### Search for the biaxial strain in the (100) plane that gives CdCu2SiTe4 (I-42m) the wanted volume per atom

Calculations with PBEsol (VASP 6.6.1) were used to establish which biaxial strain in the (100) plane brings the volume per atom of CdCu2SiTe4 (I-42m) to 27.01 Å³, with a tolerance of 0.05 Å³. At -4.5, -3, -1.5 and 0 %, and at no other setting, runs could be performed.

The first run, at 0 %, gives 27.35 Å³. So far the result is too high, and stretching a crystal usually gives it more volume. The search therefore moves to -1.5 %, where the value is 27.03 Å³. With this value inside the tolerance, the search is complete.